The aim is to establish the thickness of a film with (100) faces for which the electron affinity of Al2O3 (C2/m) lies within 0.010 eV of 2.068 eV. To this end, runs at several settings were made with HSE06@PBE in GPAW. Before these calculations, the structures were relaxed with a different method, PBEsol. The available settings are restricted to 5.7, 11.5, 17.2 and 22.9 Å, and no intermediate values can be computed.

A first calculation at 22.9 Å yields 1.990 eV. The first run used a setting at one end of the available range, and its result was too low. Only settings on one side therefore remain, and the next run uses 17.2 Å, which gives 2.014 eV. Since the last result approached the target without reaching it, the setting is moved further on, to 5.7 Å, yielding 2.256 eV. The target is bracketed by the runs at 5.7 Å and 17.2 Å. A run at the intermediate setting 11.5 Å yields 2.067 eV. The result is thus close enough to the target, and the search is complete after four runs.